# Searching among films with (010) faces for a chosen work function

Calculations with PBEsol, run in SIESTA, are used here to find which of 10 films with (010) faces has a work function of 5.07 eV, within a tolerance of 0.07 eV, testing one candidate at a time. The table below gives the mean nearest-neighbour distance for each candidate, taken from earlier calculations.

```
candidate     crystal structure    film  mean nearest-neighbour distance (Å)
VGeO4(010)                 Cmmm  12.9 Å                                 1.86
Li2CuO2(010)               Immm   7.4 Å                                 1.92
TiVSi4(010)                Amm2   7.0 Å                                 2.45
In2Sn(010)                 C2/m   8.4 Å                                 3.15
ZrHfO4(010)                Cmmm   3.5 Å                                 2.05
TiSi(010)                  Pnma   5.5 Å                                 2.44
FeNiF4(010)                Cmmm  13.4 Å                                 2.01
LiBi2(010)                 Cmcm  15.3 Å                                 3.16
AuPdSn8(010)               C222  11.6 Å                                 2.79
InCd3(010)                 Immm   5.5 Å                                 2.95
```

Earlier results for films with (010) faces show that those with a larger mean nearest-neighbour distance mostly have a smaller work function. This trend guides the choice among the candidates. The first candidate is AuPdSn8(010), whose work function comes out at 3.97 eV. This is too low, so the next candidate should have a smaller mean nearest-neighbour distance: ZrHfO4(010), with 2.05 Å. It gives 5.44 eV. The last result lies above the target, which calls for a larger mean nearest-neighbour distance. The candidate TiSi(010), at 2.44 Å, yields 3.97 eV. After three runs, the search comes up empty. The results point to a mean nearest-neighbour distance somewhere between 2.05 Å and 2.44 Å for the wanted crystal, but no remaining candidate has one there. The nearest was ZrHfO4(010), at 5.44 eV.